Target for ZnSiO3 (Ibam): formation energy of -2.811 eV/atom, tolerance 0.030 eV/atom. The setting varied is share of Zn replaced by Mg. Calculations use PBEsol in the unnamed code. The grid of settings is fixed at 0, 25, 50, 75 and 100 %, so every run has to use one of these.

First run at 75 % gives -2.685 eV/atom. The value is above target. To find the direction, a second run at 100 % gives -2.818 eV/atom. This is within tolerance of the target, so the search ends.